The search described here concerns the pressure at which the lattice parameter a of Lu2Ti2O7 (Fd-3m) attains 9.9602 Å, allowing a deviation of 0.0060 Å. It relies on calculations with PET-MAD-S 1.6, run in UPET 0.3.1. Results can be obtained at 0, 2, 4 and 8 GPa, and at no other settings.

An initial calculation at 4 GPa yields 9.9274 Å.

It is known that pressure usually shortens the lattice parameters. As the value at this stage is too low, the search proceeds to 2 GPa, which gives 9.9597 Å.

The result is therefore close enough to the target of 9.9602 Å, and the search ends after two runs.